**Matching a target lattice parameter a within crystals of the CsCl type**

Our aim is a crystal with a lattice parameter a of 2.880 Å, within 0.040 Å, among 13 crystals of the CsCl type. We calculate candidates one after the other with PBEsol+D3(BJ)+ATM in GPAW. We already know the mean atomic mass of all candidates, as the following table shows.

```
candidate,mean atomic mass (u)
AlIr,109.60
AlCu,45.26
RuSi,64.58
AlPt,111.03
TiNi,53.28
AlRh,64.95
InPd,110.62
TaRu,141.01
TiRh,75.39
AlNi,42.84
TlI,165.64
TiPd,77.14
RbAu,141.22
```

The search relies on earlier results for crystals of the CsCl type, in which a higher mean atomic mass mostly comes with a larger lattice parameter a. For TiNi, the first candidate, we get 2.945 Å. To bring the value down, we take AlCu, a crystal with a lower mean atomic mass of 45.26 u. The result is 2.932 Å. The result is too high, so we move to a crystal with a lower mean atomic mass: AlNi, with 42.84 u. It gives 2.843 Å. With this result the crystal matches 2.880 Å, and the search stops after three runs.